Search over share of S replaced by O for the volume per atom of ZnS (zinc blende)

Calculations with LDA in CP2K determine the share of S replaced by O at which the volume per atom of ZnS (zinc blende) comes to 16.732 Å³, within 0.400 Å³. Runs are available only at 0, 25, 50, 75 and 100 %.

The first run, at 100 %, gives 11.502 Å³. Run one, at the end of the available range, fell short of the target. This left settings on a single side only. The next choice was 50 %, with a result of 14.765 Å³. A straight line through the last two runs reaches the target at about 20 %. The nearest available setting, 25 %, gives 16.679 Å³. The value is close enough to the target, so no further run is needed. The search took three runs.